We now use GPAW 26.7.0 and PBEsol to find out at what pressure the basal-plane Drude plasma energy of AuSn (NiAs type) comes to 7.67 eV, allowing a tolerance of 0.01 eV. We are limited to a fixed set of settings here, namely 0, 2, 4 and 6 GPa, so no other values can be chosen.

The first run, at 4 GPa, gives 7.75 eV.

The value is too high, but with only one run we do not yet know which direction to take. A second run at 6 GPa gives 7.79 eV.

If we draw a straight line through the last two results, it meets the target at roughly 0.0 GPa. We therefore run at 0 GPa, the closest available setting, and get 7.65 eV.

The results at 0 GPa and 4 GPa lie on either side of the target, so we choose 2 GPa, between them, and get 7.70 eV.

So no available setting is close enough. The target of 7.67 eV lies between the results of the neighbouring settings 0 GPa and 2 GPa, both outside the tolerance. We report 0 GPa as the closest, with 7.65 eV, and note that a straight line between the two results reaches the target at about 0.8 GPa.

The table below lists every run described above, in the order in which they were carried out.

```
pressure (GPa)  basal-plane Drude plasma energy (eV)
4                                               7.75
6                                               7.79
0                                               7.65
2                                               7.70
```